Question: at which pressure does the mean nearest-neighbour distance of AlCo (CsCl type) reach 2.431 Å, within 0.002 Å? Answered by calculations with r2SCAN in GPAW. The calculations can be done at 0, 3, 6 and 9 GPa and at no other settings.

Starting at 0 GPa, the result is 2.450 Å. Current value: too high. Since pressure usually brings the atoms closer together, the next setting is 6 GPa. Result: 2.427 Å. Between 0 GPa and 6 GPa: next setting 3 GPa, result 2.438 Å. The target 2.431 Å falls between the results of the neighbouring settings 3 GPa and 6 GPa. Neither is within tolerance. Best available: 6 GPa, 2.427 Å. By linear interpolation the target would be reached near 4.9 GPa.